Identification of a crystal of prescribed formation energy among crystals of space group P3m1 that contain selenium

Among 13 crystals of space group P3m1 that contain selenium, a crystal with a formation energy of -0.5043 eV/atom (tolerance 0.0200 eV/atom) is sought. Candidates are calculated one after the other with PET-OMAD-S using UPET 0.3.1. Values of the mean nearest-neighbour distance are available for all candidates from earlier calculations. They are set out in the following table.

| candidate | mean nearest-neighbour distance (Å) |
|---|---|
| MgCd3Se2S2 | 2.5418 |
| InBiSe | 2.9573 |
| Cd2HgSeS2 | 2.5457 |
| Zn3HgTe2Se2 | 2.5466 |
| ZnCd3Hg2Se5S | 2.5738 |
| SnPbSeS | 2.8981 |
| Zn4Te3Se | 2.5575 |
| Mg2Zn2Cd2Se5S | 2.5071 |
| Be5CdSe6 | 2.2503 |
| Mg2Zn2SeS3 | 2.3757 |
| Zn2BeSeS2 | 2.2300 |
| Zn3CdSe2S2 | 2.4003 |
| Zn2CdHgSe4 | 2.5120 |

The choice is guided by earlier results for crystals of space group P3m1 that contain selenium, in which the formation energy is mostly higher where the mean nearest-neighbour distance is larger. The search is begun with Zn3CdSe2S2, for which -0.6738 eV/atom is obtained. Since the result is too low, a larger mean nearest-neighbour distance is required. The candidate Zn3HgTe2Se2 (2.5466 Å) gives -0.3956 eV/atom. By a straight line through the last two points, the target lies near a mean nearest-neighbour distance of 2.4894 Å. Mg2Zn2Cd2Se5S, with 2.5071 Å, comes closest and gives -0.8046 eV/atom. Too low a value calls for a larger mean nearest-neighbour distance, and Cd2HgSeS2, with 2.5457 Å, is calculated next, yielding -0.4563 eV/atom. Since the result is too high, a smaller mean nearest-neighbour distance is required. The candidate Zn2CdHgSe4 (2.5120 Å) gives -0.4994 eV/atom. The search is ended here, since this crystal is the one sought. It was found after five runs.